**On the strain along [010] under uniaxial stress at which Nb4AsP3 (C2) attains a set density**

At which strain along [010] under uniaxial stress does the density of Nb4AsP3 (C2) come to 6.963 g/cm³, within 0.005 g/cm³? Calculations with PBEsol, run in VASP 6.6.1, are used to answer this. The available settings are limited to 0, +1, +2 and +3 %.

A first run at 0 % gives 7.028 g/cm³.

So far the result is too high. It is known that stretching a crystal usually lowers its density. The next setting was therefore +2 %, which gave 6.963 g/cm³. This is close enough to the target. The search was completed in two runs.